### Finding a crystal with the wanted substitution energy among germanium-doped crystals

Which of these 10 germanium-doped crystals has a substitution energy of 1.22 eV, within 0.10 eV? I calculated the substitution energy with MACE-MPA-0 in MACE, one candidate at a time. The change in volume per atom of each candidate is already known from earlier calculations, and I list it in the table below.

| candidate | crystal structure | defect | change in volume (%) |
|---|---|---|---|
| ZnSiN2 | P3m1 | Ge-doped, cell of 36 atoms | 5.98 |
| Ti2GaAs3 | P-6m2 | Ge-doped, cell of 24 atoms | -1.90 |
| AlGa3Sb4 | Pm | Ge-doped, cell of 32 atoms | 0.14 |
| Al2GaIn2N5 | R3m | Ge-doped, cell of 30 atoms | -1.78 |
| AlIn4Sb5 | Cm | Ge-doped, cell of 30 atoms | -0.75 |
| GaInO3 | C2/m | Ge-doped, cell of 30 atoms | 0.23 |
| ZnSnAs2 | I-42d | Ge-doped, cell of 32 atoms | 0.05 |
| AlGaO3 | R32 | Ge-doped, cell of 40 atoms | 0.96 |
| AlB2N3 | I-4m2 | Ge-doped, cell of 30 atoms | 0.58 |
| LaRhSi | P2_13 | Ge-doped, cell of 24 atoms | 0.54 |

For germanium-doped crystals, earlier results point to a pattern: a larger change in volume per atom usually comes with a higher substitution energy. That is what I went by here. The first candidate is Ge-doped LaRhSi, and its substitution energy comes out as 0.31 eV. Below the target, so I went to a larger change in volume per atom. Ge-doped AlGaO3 (0.96 %) gives 4.21 eV. Above the target, so I went to a smaller change in volume per atom. Ge-doped AlB2N3 (0.58 %) gives 3.45 eV. After three runs, the search ends without a match. Going by the results so far and the rule I used to pick candidates, the crystal I am after should have a change in volume per atom between 0.54 % and 0.58 %, but none of the untried candidates falls in that range. The closest I got was Ge-doped LaRhSi, at 0.31 eV.